## Finding a target minimum direct gap among crystals that contain lithium

Goal: among 13 crystals that contain lithium, one with a minimum direct gap of 7.2 eV, within 0.2 eV. I run r2SCAN in VASP on the candidates one after the other. The structures are not relaxed at this level. I took them from a PBEsol relaxation done beforehand.

The table below gives the mean atomic mass of each candidate, which I already had.

```
candidate    structure  mean atomic mass (u)
Li16Ta2As8O        R-3                    40
Li3TaO4         I4/mmm                    33
LiNbS2        P6_3/mmc                    41
Li12WMoN8        P-4m2                    22
Li2ZnGeO4         C2/m                    27
Cs2LiBiBr6      P4/mmm                    96
Li2BeSiO4           Pc                    14
LiNbO2        P6_3/mmc                    33
NaLiS2            C2/m                    24
Li4ScNbN4         P2/m                    22
LiInW2O8          C2/c                    51
LiAlO2            R-3m                    16
CsLiPb2Br6      P4/mmm                   103
```

Among crystals that contain lithium, a higher mean atomic mass has mostly gone with a smaller minimum direct gap in earlier results, so I let that guide the choice.

For Cs2LiBiBr6, the first candidate, the result is 0.9 eV.

That falls short, so I went to a lower mean atomic mass with Li2BeSiO4 (14 u): 7.1 eV.

Good enough: this crystal meets the target, and it took two runs.